## Matching a desired density within a set of crystals that contain carbon

This search goes through 8 crystals that contain carbon to find one with a density of 9.9 g/cm³ within 0.3 g/cm³. The calculations use MACE-MPA-0 in MACE, one crystal at a time. The mean atomic mass of each candidate is already known and is listed in the following table.

| candidate | mean atomic mass (u) |
|---|---|
| LaDyRu6B3C (P-6m2) | 79.4 |
| Ta4NbW3C4 (Pm) | 118.0 |
| V2InC (P6_3/mmc) | 57.2 |
| K2SrC2O6 (R-3m) | 26.0 |
| Mn3In2Ru3C2 (Pmmm) | 72.2 |
| Nb3CN2 (Pmmn) | 53.1 |
| Hf4TiCN4 (R3m) | 83.0 |
| TaSi5C6 (Pm) | 32.8 |

Earlier results for crystals that contain carbon show that those with a higher mean atomic mass mostly have a higher density. This guides the choice of the next candidate.

1. The search begins with Hf4TiCN4. Its calculated density is 12.1 g/cm³.
2. The result lies above the target. We therefore move to a lower mean atomic mass and calculate Mn3In2Ru3C2 (72.2 u), which yields 9.0 g/cm³.
3. Following a straight line through the last two results, the target should lie near a mean atomic mass of 75.3 u. The closest remaining candidate, LaDyRu6B3C at 79.4 u, gives 9.8 g/cm³.

Since this is within the tolerance of the target, no further crystals need to be examined.